### Adjusting biaxial strain in the (001) plane to set the mean nearest-neighbour distance of Si2Ge3Sn (I-4m2)

The aim is to find the biaxial strain in the (001) plane at which the mean nearest-neighbour distance of Si2Ge3Sn (I-4m2) equals 2.448 Å to within 0.003 Å. Calculations were performed with PBE in Quantum ESPRESSO. The computed settings are restricted to -3, -1.5, 0, +1.5 and +3 %.

A first run was made at 0 %. It gives 2.481 Å.

The result is too high. The side of the next step is fixed by the fact that stretching a crystal usually moves its atoms apart, and the run at -3 % gave 2.447 Å.

This value lies within the tolerance of the target, and the search stops here.

The setting that would give exactly 2.448 Å, interpolated between the runs, is about -2.91 %.